CuBSe2 (I-42d): search over biaxial strain in the (001) plane for a target reflectance at 589 nm

Aim of this series: the biaxial strain in the (001) plane giving CuBSe2 (I-42d) a reflectance at 589 nm of 35.23 % within 0.07 %, found from runs with PBEsol in GPAW 26.7.0. Runs were possible only at -4.5, -3, -1.5 and 0 %.

The first run, at -3 %, gave 35.64 %.
Too high. With only one point the direction was not known, so a second run followed at 0 %, giving 35.04 %.
The last two results, joined by a straight line, put the target near -0.9 %. The next run was at -1.5 %, the closest available, and gave 35.24 %.
The run at -1.5 % gave 35.24 %, which met the target of 35.23 %. This took three runs.